The goal is a lattice parameter a of 6.711 Å, within 0.004 Å, for LiNbSe3 (R-3c). The setting to adjust is the pressure, and each run uses vdW-DF-cx in SIESTA 5.4.2. Runs can only be set up at the following settings: 0, 1, 2 and 4 GPa.

We start at 2 GPa and obtain 6.753 Å. So far the result is too high, and it is known that pressure usually shortens the lattice parameters. The search therefore continues with 4 GPa and obtains 6.712 Å. This result lies within the tolerance, and the search ends here.